Target: a density of 6.148 g/cm³ for Zr2Ti3N5 (R-3m), within 0.008 g/cm³. Variable: biaxial strain in the (0001) plane. Method: PBE in VASP. The set of possible settings is fixed. It consists of -1, -0.5, 0, +0.5 and +1 %.

A first calculation at 0 % yields 6.189 g/cm³. Because stretching a crystal usually lowers its density and the current value is too high, the next setting to try is +0.5 %. This yields 6.152 g/cm³. At +0.5 % the value is 6.152 g/cm³. The target is met after two runs.